The lattice parameter c of Hf3Ti5Si8 (Pmm2) depends on the pressure, and the task is to find the setting at which it equals 8.0686 Å within 0.0600 Å. All calculations use r2SCAN in VASP. Runs can be carried out only at 0, 5, 10 and 20 GPa, so the answer has to be found among these settings.

As a starting point, a run at 0 GPa yields 9.2438 Å. So far the value is too high. Since pressure usually shortens the lattice parameters, the next setting should lie on the side that corrects this, and 10 GPa was chosen. It gave 8.3201 Å.

This moved towards the target without reaching it. Continuing in the same direction, a run at 20 GPa gives 8.0516 Å. This result lies close enough to the target, so no further runs are needed. Between the runs, an interpolation places the exact value of 8.0686 Å at about 19.37 GPa.